**Determination of the pressure that gives LiNb2HO6 (R3) a prescribed lattice parameter a**

This entry determines the pressure at which LiNb2HO6 (R3) attains a lattice parameter a of 4.81 Å, within a tolerance of 0.01 Å. The calculations use WC and were run in SIESTA. It should be understood that results can be obtained solely at 0, 1.5, 3 and 6 GPa.

The initial run is made at 0 GPa. It gives 4.86 Å. The value obtained so far is too high. Since pressure usually shortens the lattice parameters, the next run is made at 3 GPa, which gives 4.84 Å.

A straight line through the last two runs reaches the target at about 7.5 GPa. The nearest available setting is 6 GPa, which gives 4.81 Å. This value lies within the tolerance, so no further runs are needed.